At which biaxial strain in the (0001) plane does the density of GaPbTe (R-3m) come to 6.76 g/cm³, within 0.01 g/cm³? Calculations with rev-vdW-DF2 in CP2K answer this. Only the settings -1.5, -1, -0.5 and 0 % are available for this search.

The initial setting is -1.5 %, and the result is 6.80 g/cm³. So far the result is too high, and stretching a crystal usually lowers its density. The next run therefore uses -1 % and yields 6.76 g/cm³. This meets the target of 6.76 g/cm³ within the tolerance, so no further run follows.